For WMo3 (R-3m), we vary the strain along [1-100] under uniaxial stress until the density matches 12.281 g/cm³ to within 0.010 g/cm³, calculated with PET-MAD-S 1.6 in UPET. No setting other than -2.4, -1.2, 0, +1.2 and +2.4 % can be sampled.

We start at 0 % and obtain 12.344 g/cm³. +2.4 % is chosen next because the value is too high and stretching a crystal usually lowers its density. This run gives 12.210 g/cm³. A straight line through the last two runs reaches the target at about +1.1 %. The nearest available setting, +1.2 %, gives 12.276 g/cm³. No further adjustment is required, as this result meets the tolerance.